Which of 9 crystals of space group P-3m1 has a mean nearest-neighbour distance of 2.5750 Å, to within 0.0200 Å? Candidates are calculated one after another with PBE+D3(BJ) in GPAW. The mean atomic mass of each candidate is already known and is listed below.

```
candidate,mean atomic mass (u)
Al2S3,30.03
Mn2Sb2Te5,110.16
Sr2Li2Mg2O5,28.88
Bi2Te,181.85
Hf3V2Se10,95.14
VWS4,60.50
PtSnS4,73.67
SnTeSe,108.43
TaSnS4,71.32
```

Among crystals of space group P-3m1, earlier results indicate that a higher mean atomic mass mostly goes with a larger mean nearest-neighbour distance. The choice of candidates follows this trend.

1. Sr2Li2Mg2O5 is taken as the starting candidate, and its mean nearest-neighbour distance is found to be 2.2078 Å.
2. With the value too low, Hf3V2Se10 is chosen next for its higher mean atomic mass of 95.14 u. The calculation returns 2.6017 Å.
3. The straight line defined by the last two results meets the target at a mean atomic mass of approximately 90.65 u. The next calculation is therefore for PtSnS4, whose mean atomic mass of 73.67 u is the closest available, and it gives 2.4856 Å.

After three runs, the search is closed without a result. The rule used to select candidates, taken together with the values already computed, places the required mean atomic mass between 73.67 u and 95.14 u. No untried candidate lies in this range. Of the crystals examined, Hf3V2Se10 came nearest, with 2.6017 Å.